Suppose we need the density of Pb2TeSe (P4/mmm) to be 8.353 g/cm³, within 0.030 g/cm³. Calculations with PBE in VASP tell us which pressure achieves this. Calculations are available only at the following settings: 0, 1, 2 and 3 GPa.

The search opens with a run at 0 GPa, which gives 7.835 g/cm³. With the result too low, we can rely on a simple physical fact: pressure raises the density. The setting that this suggests next is 2 GPa, and it gives 8.182 g/cm³.

Drawing a straight line through the two most recent results, the target lies at roughly 3.0 GPa. At the nearest setting, 3 GPa, the result is 8.339 g/cm³. Since this agrees with 8.353 g/cm³ within the tolerance, the search is complete after three runs.